For Si3N4 (Fd-3m), the in-plane stress depends on the biaxial strain in the (001) plane. Runs with r2SCAN in the unnamed code find the biaxial strain in the (001) plane that gives 4.7 GPa, within 0.9 GPa. The choice of setting is limited to -1.5, -0.75, +0.75 and +1.5 %.

First run at -0.75 %. Result: -4.8 GPa.

Result so far: too low. From physics, more stretching needs more tensile stress. The search therefore continues with +0.75 %, which gives 4.5 GPa.

This lies within the tolerance. The search is complete after two runs.